Crystals with the zinc-blende structure with a desired formation energy

This search identifies, among 9 crystals with the zinc-blende structure, a crystal whose formation energy equals -2.8450 eV/atom within 0.0600 eV/atom, calculating one candidate at a time (WC, SIESTA 5.4.2).

The volume per atom of each candidate is known from earlier calculations, as listed below.

```
candidate,volume per atom (Å³)
AlAs,23.29
AlSb,29.65
BeO,6.93
GaSb,29.16
ZnO,11.82
BAs,13.92
RbO,29.86
GeSn,29.22
ZrAs,26.98
```

Earlier results show that crystals with the zinc-blende structure with a larger volume per atom mostly have a higher formation energy. The selection follows this trend. First, AlAs is calculated: -0.4823 eV/atom. This is too high, so a crystal with a smaller volume per atom follows: BeO (6.93 Å³), giving -2.8111 eV/atom. With this result, the crystal matching -2.8450 eV/atom is found.